Among 12 crystals of four elements, which has a reflectance at 589 nm of 16.4 %? We accept a deviation of 0.8 %. The reflectance at 589 nm comes from r2SCAN calculations in VASP 6.6.1, one candidate at a time. We already know the minimum direct gaps from earlier calculations. They are:

\begin{tabular}{lrr}
\hline
candidate & structure & minimum direct gap (eV) \\
\hline
BaTa2Bi2O9 & I4/mmm & 2.9 \\
ScAg2AsS4 & P2/m & 0.9 \\
CaMg2SbN & P4/mmm & 0.5 \\
Ta2PbBi2O9 & I4/mmm & 3.2 \\
Mg2Zn3TeS4 & R3m & 0.7 \\
AlGaTeS2 & Pmm2 & 2.7 \\
Ba2BiSbO6 & R-3 & 3.3 \\
CuSeCN & P6\_3mc & 2.2 \\
Li2TaBiO6 & R3 & 2.2 \\
CsMg4AsN2 & P4/mmm & 0.9 \\
Sc2In2As3F3 & C2 & 0.6 \\
LuScC3N6 & Cm & 2.6 \\
\hline
\end{tabular}

Earlier results for crystals of four elements link the two properties: a larger minimum direct gap usually means a lower reflectance at 589 nm. We use this to choose. Ta2PbBi2O9 is tried first. Its reflectance at 589 nm is 19.4 %. That is too high. So we take a crystal with a larger minimum direct gap: Ba2BiSbO6, at 3.3 eV. It gives 16.0 %. This crystal fits. No further candidate is needed.